Goal: the strain along [100] under uniaxial stress that brings the volume per atom of Rb2CaHfSe4 (C2/m) to 29.49 Å³, within 0.03 Å³. Each run is a calculation with PBEsol in CP2K 2026.2. The setup allows runs at 0, +1.2, +2.4 and +3.6 %, with no settings in between or beyond these.

I start at 0 %, which gives 28.94 Å³. The value so far is too low. Since stretching a crystal usually gives it more volume, the next run moves to +2.4 %, which gives 29.30 Å³. From the last two runs, a linear estimate gives +3.7 %. The closest setting available is +3.6 %, and it gives 29.50 Å³. This meets the target of 29.49 Å³ within the tolerance, which ends the search.